# The lattice parameter a of WMoO4 (Cm) and the pressure needed to reach a given value

Using PET-OMat-S+D3(BJ) in UPET, we search for the pressure at which the lattice parameter a of WMoO4 (Cm) equals 9.9075 Å to within 0.0200 Å. In answering this, we are restricted to the settings at which a run can be made, namely 0, 1.5, 3 and 4.5 GPa.

At 4.5 GPa, the first calculation gives a value of 9.6936 Å. We know that pressure usually shortens the lattice parameters. With the current value too low, this points us toward 1.5 GPa, and the run there gives 9.9205 Å. Since this is within the tolerance of the target, the search ends at this point. To reach exactly 9.9075 Å, interpolation between the runs indicates a setting of about 1.67 GPa.